We want to find, among 11 sheets that contain iodine, one whose electron affinity is 4.28 eV to within 0.08 eV. Each candidate is calculated in turn with LDA in GPAW 26.7.0. The crystal structures used here had been relaxed beforehand with r2SCAN+D3(BJ).

From previous calculations we already know the band gap of each candidate. These values are listed here.

| candidate | form | band gap (eV) |
|---|---|---|
| HgI2 | 5 layers | 1.14 |
| BiSbS2I2 | 2 layers | 1.49 |
| Mg4I5Br3 | single layer | 3.82 |
| SbI3 | 2 layers | 2.05 |
| MgI2 | 2 layers | 3.69 |
| YSbI6 | 2 layers | 2.60 |
| PbI2 | 2 layers | 2.26 |
| SbAsI6 | single layer | 2.01 |
| ZrIN | single layer | 1.26 |
| SnPbI6 | 2 layers | 0.74 |
| BiI3 | 2 layers | 2.36 |

For sheets that contain iodine, earlier results suggest that the band gap and the electron affinity mostly move in opposite directions, so those with a larger band gap tend to have a smaller electron affinity. This guides the choice.

For Mg4I5Br3, the first candidate, the calculation yields 2.92 eV. Below target. The next choice is PbI2, with a smaller band gap of 2.26 eV. Its result is 4.26 eV. This crystal meets the tolerance, and the search closes after two runs.